Finding the biaxial strain in the (001) plane at which Mn6NiPtN2 (P4/mmm) reaches a set in-plane stress

Problem: at which biaxial strain in the (001) plane does the in-plane stress of Mn6NiPtN2 (P4/mmm) reach −19.394 GPa, within 2.000 GPa? Calculations with LDA in the unnamed code answer this. At settings other than -2.4, -1.2, +1.2 and +2.4 %, no runs are possible.

Run one is made at +1.2 % and gives 8.567 GPa. The value so far is too high. Since more stretching needs more tensile stress, the next setting is −1.2 %, which gives −9.733 GPa.

From the last two runs, a linear estimate gives about −2.5 %. Of the settings available, −2.4 % is nearest: −20.664 GPa. This meets the target: −2.4 % gives −20.664 GPa, after three runs.

Listed below, in order of execution, are the runs described so far.

| strain (%) | in-plane stress (GPa) |
|---|---|
| 1.2 | 8.567 |
| −1.2 | −9.733 |
| −2.4 | −20.664 |